The aim of this numerical experiment is to find the biaxial strain in the (001) plane at which the minimum direct gap of Ba3HfTi2O9 (Cm) reaches 2.40 eV, within 0.01 eV, using PBE calculations in CP2K. All calculations start from crystal structures that had been relaxed beforehand with PBEsol. Only the settings -2.25, -1.5, -0.75 and 0 % are admissible in the runs, which means that the search proceeds over these values alone.

The first run, at -1.5 %, gives 2.28 eV. The result lies below the target. One run alone does not reveal the direction in which to move, so we try -2.25 % next and obtain 2.24 eV. The direction of the last step proved wrong, so a run on the other side, at 0 %, follows. It gives 2.40 eV. That is close enough to the target, so the search stops at this point, having taken three runs.

The complete sequence of runs, from the first to the last, is given in the following table.

```
strain (%)  minimum direct gap (eV)
-1.5                           2.28
-2.25                          2.24
0                              2.40
```